**Selecting among crystals of space group Pa-3 by band gap**

The aim was to identify which of 11 crystals of space group Pa-3 had a band gap of 0.8 eV within 0.1 eV. Candidates were calculated one after the other with LDA in FLEUR MaX-R8.1. Prior to these calculations, the structures were relaxed with r2SCAN. The following table contains the mean atomic mass of all candidates, which was known in advance.

```
candidate	mean atomic mass (u)
PdSe2	88
ZnO2	32
MgH2	9
NbAs2	81
PdTe2	121
PtP2	86
PbO2	80
SiO2	20
SnO2	50
GeO2	35
PtSb2	146
```

The selection relied on a trend observed earlier for crystals of space group Pa-3: where the mean atomic mass was higher, the band gap was mostly smaller.

The first candidate was PbO2, with a calculated band gap of 0.0 eV.

Since the value fell short of the target, the next candidate was chosen with a lower mean atomic mass. The calculation for SnO2 (50 u) yielded 0.8 eV.

The result met the target of 0.8 eV within the tolerance, and this crystal was taken as the one sought.